**Finding the biaxial strain in the (001) plane at which Ti4CN (I-4m2) reaches a target density**

At which biaxial strain in the (001) plane does the density of Ti4CN (I-4m2) come to 4.68 g/cm³, within 0.01 g/cm³? This was determined from rSCAN calculations in VASP. Only the settings -1, -0.5, 0, +0.5 and +1 % are accessible in the present set of runs.

Our initial setting of 0 % gives 4.65 g/cm³. At this stage the result was too low. It is known that stretching a crystal usually lowers its density, so −1 % was chosen next, giving 4.72 g/cm³. At −0.5 %, the setting closest to the linear estimate of −0.43 %, the result is 4.68 g/cm³. No further settings were tried, as this value falls within the tolerance. The search thus required three runs.